## Determination of the strain along [111] under uniaxial stress at which Rh (fcc) attains a given density

For Rh (fcc), the density depends on the strain along [111] under uniaxial stress. The aim is to find the setting that gives 12.28 g/cm³ within a tolerance of 0.01 g/cm³, and MEAM calculations in LAMMPS are used for this. It is assumed that runs are possible at -1.2, 0, +1.2 and +2.4 % and at no other settings.

A first run is made at 0 %, and a value of 12.46 g/cm³ is obtained.
The next setting is fixed by the observation that stretching a crystal usually lowers its density. As the present value is too high, the run is made at +2.4 %. It gives 12.27 g/cm³.
Since this lies within the tolerance, no further run is needed.
Interpolation between the calculated points places exactly 12.28 g/cm³ at roughly +2.27 %.